The task for NiSi2 (fluorite) is to find the pressure that brings its electron mean free path at 300 K to 14.7 nm, within 0.1 nm, using PBEsol calculations in the unnamed plane-wave code. We can run at 0, 5, 10, 15 and 20 GPa, with nothing in between.

Run 1, at 20 GPa, comes out at 15.2 nm. With the starting run at the edge of the range and its value too high, all remaining candidates lie on one side. Result for 15 GPa: 14.7 nm. This meets the tolerance. Search finished.